Using PBEsol in Quantum ESPRESSO, we searched for the share of B replaced by Al at which the Debye temperature of BP (zinc blende) equalled 539.03 K within 30.00 K. The available settings were 0, 33.3, 66.7 and 100 %, and no calculations were made between or beyond them.

The search started with a run at 0 %, which gave 1064.88 K.

With the first run at the end of the available range and its result too high, every remaining candidate lay on one side. We took 33.3 % next and obtained 789.25 K.

The linear estimate from the last two runs was about 64 %. The closest setting available was 66.7 %, and it gave 633.41 K.

According to a straight line through the two latest points, the target lay near 87 %. A run at 100 %, as close to this as possible, gave 535.94 K.

This was within the tolerance of the target, and the search ended after four runs.